# Finding the strain along [100] under uniaxial stress that gives LaCuSeO (P4/nmm) a chosen minimum optical phonon frequency

Our task is to find the strain along [100] under uniaxial stress for which the minimum optical phonon frequency of LaCuSeO (P4/nmm) comes to 52 cm⁻¹, allowing a deviation of 1 cm⁻¹. The calculations are done with PBEsol in VASP 6.6.1. Runs were not possible at arbitrary settings. We could use -2, -1, 0, +1 and +2 % and no others.

At +2 %, the starting point, the calculation yields 43 cm⁻¹. We started at the edge of the range of settings. That result was too low, which left only the settings on one side as candidates. Of these, +1 % came next, with a result of 52 cm⁻¹. That is close enough to the target of 52 cm⁻¹, and no further runs were needed. In total the search took two runs.